Target: a volume per atom of 11.357 Å³ for TaNbCN (P-6m2), within 0.040 Å³. The biaxial strain in the (0001) plane is varied, and each run is calculated with PBEsol in VASP 6.6.1. Only the settings -2, -1, 0, +1 and +2 % are accessible to the calculations.

At 0 %, the first run yields 10.967 Å³. The current value is too low, and stretching a crystal usually gives it more volume. The search therefore moves to +2 %, which yields 11.341 Å³. The result is within tolerance, which ends the search after two runs.